I search for the biaxial strain in the (001) plane that gives HfTi2IrSi4 (Pm) a volume per atom of 14.60 Å³ (tolerance 0.03 Å³), calculating with PBEsol in VASP 6.6.1. Runs are possible at -3, -1.5, 0, +1.5 and +3 % only, so I have to work with those points.

First run at 0 %: 14.76 Å³.

The value so far is too high. Since stretching a crystal usually gives it more volume, I moved to -1.5 %, which gives 14.61 Å³.

The result matches the target of 14.60 Å³ closely enough, so I end the search.